We seek the thickness of a film with (101) faces at which the net spin moment per atom of FePt (P4/mmm) equals 1.640 μB to within 0.008 μB. The calculations use PBE as implemented in GPAW. Relaxation of the crystal structures had been carried out earlier, with PBEsol. Runs are limited to 4.4, 6.5, 8.7 and 10.9 Å, and no intermediate settings are available.

At 6.5 Å, the starting point, the result is 1.682 μB. Because this is above the target and one run cannot show the trend, a second run at 4.4 Å is needed. It yields 1.813 μB. The last step went the wrong way, so the next run is at 10.9 Å, on the other side. It gives 1.645 μB. This lies within the tolerance, and the search is complete after three runs in total.

The table below gives the complete set of runs described here, in chronological order.

```
thickness (Å)  net moment per atom (μB)
6.5                               1.682
4.4                               1.813
10.9                              1.645
```